Which biaxial strain in the (001) plane gives Cu3AsS4 (P-43m) a density of 4.300 g/cm³? We accept any result within 0.005 g/cm³. To find out, we run rMS-RPBEl calculations in VASP 6.6.1. Keep in mind that only a few settings are available. They are 0, +0.8, +1.6 and +2.4 %.

Let us start with +1.6 %. The result is 4.326 g/cm³. The current value is too high. Here the physics helps, since stretching a crystal usually lowers its density. The next setting is therefore +2.4 %. It gives 4.300 g/cm³. That is what we wanted. The target of 4.300 g/cm³ is reached within the tolerance, and the search ends after two runs.